The aim is to find the share of In replaced by Al at which the lattice parameter b of GaIn2Sb3 (Cc) reaches 7.5312 Å, within 0.0200 Å. Calculations with r2SCAN in VASP are used to answer this. Runs can be carried out at 0, 25, 50, 75 and 100 %, and at no other settings.

For the first run, at 75 %, the value obtained is 7.6021 Å.
The value is too high. Since one run alone does not indicate the direction, a second calculation follows at 25 %, yielding 7.7559 Å.
According to a linear estimate from the last two runs, the target lies at about 98 %. A run at the nearest available setting, 100 %, gives 7.5285 Å.
In total three runs were needed, as this result falls within the tolerance.

In order of execution, the runs are summarized in the table below.

```
share replaced (%)   b (Å)
75                  7.6021
25                  7.7559
100                 7.5285
```